### Finding the pressure that gives Sb (Pm-3m) a chosen change in volume per atom

Our question: at what pressure does the change in volume per atom of Sb (Pm-3m) reach −0.889 %, within 0.100 %? We answer it with r2SCAN calculations in VASP. Runs are possible at 0.5, 1, 1.5 and 2 GPa, and at no other setting.

The first run is at 1.5 GPa. It gives −2.448 %. The result lies below the target. One run gives no direction, so we test 1 GPa. That gives −1.677 %. From a straight line through the last two results, we expect the target near 0.49 GPa. The nearest setting on offer is 0.5 GPa. There we get −0.862 %. That meets the tolerance. No further runs are needed.